### Maximum zone-centre phonon frequency without LO shift of Al3GaO6 (R-3) as a function of biaxial strain in the (0001) plane

Task: find the biaxial strain in the (0001) plane that brings the maximum zone-centre phonon frequency without LO shift of Al3GaO6 (R-3) to 718.7 cm⁻¹ (tolerance 3.0 cm⁻¹). Method: PBEsol, program: VASP. The set of settings for which results can be obtained is limited to -2, -1, 0, +1 and +2 %.

A first calculation at +1 % returns 690.1 cm⁻¹.

The value is too low, and the direction is not yet known. A second run at −1 % gives 720.7 cm⁻¹.

This meets the target 718.7 cm⁻¹ within the tolerance. The search ends, having taken two runs.

Interpolation places exactly 718.7 cm⁻¹ at roughly −0.87 %.